# Adjusting the biaxial strain in the (0001) plane to set the mean nearest-neighbour distance of In2AsP (P3m1)

The task here is to find the biaxial strain in the (0001) plane at which the mean nearest-neighbour distance of In2AsP (P3m1) comes to 2.607 Å, within 0.001 Å. We answer it by calculation with GFN1-xTB in tblite. For this question the available settings are 0, +1, +2 and +3 %, and the answer must be drawn from among them.

The first run, at 0 %, gives 2.594 Å. The value so far is too low. Since stretching a crystal usually moves its atoms apart, the next setting lies on the side that corrects this, and it is +2 %. It gives 2.605 Å. The last step went the right way but not far enough, so the next run is made further on, at +3 %. It gives 2.608 Å. With this result inside the tolerance, the search is complete. It took three runs.

All runs discussed so far are collected in the following table, in the order in which they were carried out.

| strain (%) | mean nearest-neighbour distance (Å) |
|---|---|
| 0 | 2.594 |
| 2 | 2.605 |
| 3 | 2.608 |